Search for a target longitudinal speed of sound among crystals of space group P6/mmm

The aim is to find, among 11 crystals of space group P6/mmm, a crystal whose longitudinal speed of sound equals 6.49 km/s to within 0.20 km/s. Candidates are evaluated successively by PBEsol calculations with VASP 6.6.1.

Earlier calculations provide the mean nearest-neighbour distance for every candidate, as summarised in the following table.

```
candidate  mean nearest-neighbour distance (Å)
WS3                                      2.323
YZr3B8                                   2.061
ThZn2                                    2.778
WSe3                                     2.451
SrAl2                                    2.911
FeB2                                     1.900
In2Ni3Sn                                 2.598
SrZn5                                    2.701
LaRu3B2                                  2.326
LuB2                                     2.106
Hf3TiB8                                  2.007
```

Among crystals of space group P6/mmm, previous calculations indicate that a larger mean nearest-neighbour distance generally accompanies a lower longitudinal speed of sound, and the selection is made accordingly. Calculation of the longitudinal speed of sound of Hf3TiB8, the first candidate, gives 7.86 km/s. The result being too high, the search proceeds to LaRu3B2, whose mean nearest-neighbour distance of 2.326 Å is larger. It returns 6.18 km/s. Drawing a straight line through the last two points, the target corresponds to a mean nearest-neighbour distance near 2.267 Å. Of those left, WS3 is closest at 2.323 Å, and its result is 5.60 km/s. For WS3, the value departed from the target against expectation, so the mean nearest-neighbour distance alone does not determine the outcome. The search proceeds nonetheless. With the result too low, LuB2 is selected for its smaller mean nearest-neighbour distance (2.106 Å). Its calculated value is 6.59 km/s. Accordingly, this is the crystal in question, and the search ends here.